I was looking for one among 10 crystals of three elements with a transverse speed of sound of 4.8 km/s, to within 0.1 km/s. Each candidate was calculated in turn in UPET 0.3.1 using PET-OMat-S. Here is the mean atomic mass for each candidate, which was known beforehand.

| candidate | structure | mean atomic mass (u) |
|---|---|---|
| NbVO5 | Cc | 32 |
| CdPb5S6 | C2/m | 112 |
| Si6PbC7 | I-4m2 | 33 |
| V2Si3Ge | C2 | 43 |
| Mn4Co3Ni | P4/mmm | 57 |
| CoPtTe2 | P-3m1 | 127 |
| HfPdO3 | R-3 | 67 |
| TiNbSi | P-62m | 56 |
| Al5CoAg2 | P-3m1 | 51 |
| Mg5Se2S3 | R3m | 38 |

For crystals of three elements, a higher mean atomic mass had mostly gone with a lower transverse speed of sound in earlier results. I chose candidates with that in mind. I started with HfPdO3, which gave 2.3 km/s. The result was below the target, so the next candidate needed a lower mean atomic mass. I chose Si6PbC7 (33 u), which gave 5.6 km/s. Joining the last two results with a straight line gave about 41 u for the mean atomic mass needed. I picked V2Si3Ge (43 u), the nearest one left, and got 4.8 km/s. That was within the tolerance of the target, so this crystal was the one I was looking for.